We have 12 crystals of two elements and want one whose longitudinal speed of sound is 3.644 km/s, plus or minus 0.200 km/s. One candidate at a time, we calculate it with SCAN in VASP 6.6.1. Earlier calculations give us the mean nearest-neighbour distance for each candidate. They are collected here:

```
candidate    structure  mean nearest-neighbour distance (Å)
CsI          rock salt                               3.8784
ZrN          rock salt                               2.2924
InN          rock salt                               2.3255
KI           rock salt                               3.5292
LiF          rock salt                               1.9866
AlPd         CsCl type                               2.6258
SnTe         rock salt                               3.1700
ZnO        zinc blende                               1.9711
ScAg         CsCl type                               2.9385
HfO2          P4_2/mnm                               2.0703
HfRu         CsCl type                               2.7740
GaAs       zinc blende                               2.4535
```

Earlier results for crystals of two elements show that those with a larger mean nearest-neighbour distance mostly have a lower longitudinal speed of sound. That gives us a way to choose the next candidate.

Let's begin with InN. Its longitudinal speed of sound is 6.376 km/s.

The result is above the target, so we pick a crystal with a larger mean nearest-neighbour distance, namely SnTe at 3.1700 Å, and get 3.603 km/s.

This result falls within the tolerance, which makes this crystal the one being looked for.